**Identification of a crystal with a given ionisation energy among single layers**

This entry searches 11 single layers for an ionisation energy of 5.7 eV, allowing a deviation of 0.2 eV. Each candidate is calculated separately with HSE06@PBE in GPAW. The crystal structures had previously been relaxed with LDA, and these calculations were made on the relaxed structures.

Listed below is the band gap of each candidate, as found in earlier calculations.

| candidate | band gap (eV) |
|---|---|
| SnSb2Te4 | 0.72 |
| Sn2SeS | 1.23 |
| SnSe | 0.97 |
| SnTe | 0.76 |
| W3MoSe2S6 | 2.41 |
| ZnCd3Cl8 | 5.64 |
| ZrSeS | 1.40 |
| ZnCd3Br8 | 4.69 |
| ZnCd3I8 | 3.19 |
| Sn8TeSe4S3 | 1.08 |
| ZnCd3F8 | 6.21 |

The choice follows a trend seen in earlier results for single layers, in which a larger band gap mostly goes with a higher ionisation energy.

For SnTe, the first candidate, the calculation yields 3.9 eV. This is too low, so a crystal with a larger band gap is taken next: ZnCd3I8, whose band gap is 3.19 eV. It gives 6.6 eV. Drawing a straight line through the last two points, one expects the target at a band gap of roughly 2.38 eV. W3MoSe2S6, with 2.41 eV, lies nearest to this and yields 5.8 eV. This crystal therefore meets the requirement, and the search ends.